This search looks for the shear strain between [11-20] and [0001] at which the mean nearest-neighbour distance of ZrTiVN3 (P3m1) hits 2.0989 Å to within 0.0020 Å, using MACE-MPA-0 as implemented in MACE 0.3.16. Calculations can be done at 0, +1.5, +3 and +4.5 %, and at no other setting.

At 0 % the result is 2.1345 Å. With the first run at an end of the range and its value too high, there is just one side left to search. Next in line is +3 %, giving 2.1100 Å. A straight line through the last two runs reaches the target at about +4.4 %. The nearest setting we can use is +4.5 %, and it gives 2.0978 Å. That is close enough to 2.0989 Å to count, so the search ends after three runs.